We seek the strain along [010] under uniaxial stress at which TaRe (Cmmm) attains a mean nearest-neighbour distance of 2.753 Å to within 0.001 Å, determining it through PET-OMat-S calculations in UPET 0.3.1. Only the settings -0.5, 0, +0.5 and +1 % are accessible to the calculations, which restricts the comparison to these points.

At +1 %, the initial calculation yields 2.740 Å. A value that is too low at the very end of the range leaves only the settings on one side to be tried, and the search accordingly moved to 0 %, where the result was 2.749 Å. Drawing a straight line through the last two points suggests roughly −0.44 %, so the run is made at the nearest setting, −0.5 %, which yields 2.753 Å. As this result falls within the tolerance around the target of 2.753 Å, the search stopped at this point.

For reference, the table below lists every run discussed so far, arranged in the sequence in which it was performed.

```
strain (%)  mean nearest-neighbour distance (Å)
1                                         2.740
0                                         2.749
−0.5                                      2.753
```